There are 11 crystals that contain scandium to choose from. The aim is an effective electron mass of 0.397 mₑ, within 0.030 mₑ. Candidates are calculated one after the other with PBE in FLEUR MaX-R8.1. Before these calculations, the structures were relaxed with another method. That method was PBEsol.

The table below gives the band gap for each candidate. These values come from earlier calculations.

| candidate | structure | band gap (eV) |
|---|---|---|
| YSc2GaN4 | I4/mmm | 0.514 |
| Sc3BiO6 | R3 | 3.087 |
| Na2ScInO4 | P-3m1 | 1.314 |
| Sc2AlGaN4 | P3m1 | 2.780 |
| Sc3GaIn2N6 | P2/m | 1.365 |
| Y2ScAlO6 | P4/mmm | 2.445 |
| Sc4InN5 | I4/m | 0.979 |
| La2ScAlO6 | Fm-3m | 3.263 |
| LuYSc2O6 | P4/mmm | 2.512 |
| Y3Sc2GaN6 | P3m1 | 0.321 |
| LaScO3 | P3m1 | 3.579 |

Within crystals that contain scandium, crystals with a larger band gap mostly show a larger effective electron mass. This comes from earlier results. It guides which candidate we try.

1. Sc3BiO6 is the first candidate. It gives an effective electron mass of 1.306 mₑ.
2. The result is too high. The search moves to a smaller band gap. The next candidate is Y3Sc2GaN6, at 0.321 eV. It yields 0.252 mₑ.
3. Drawing a straight line through the two latest results gives a band gap of about 0.702 eV. The nearest candidate left is YSc2GaN4, with a band gap of 0.514 eV. Its result is 0.294 mₑ.
4. The result is too low. The search moves to a larger band gap. The next candidate is Sc4InN5, at 0.979 eV. It yields 0.556 mₑ.

The search ends here without a match. The results so far, together with the rule that guided the search, place the wanted band gap between 0.514 eV and 0.979 eV. None of the untried candidates has a band gap in that range. The closest result was that of YSc2GaN4, at 0.294 mₑ.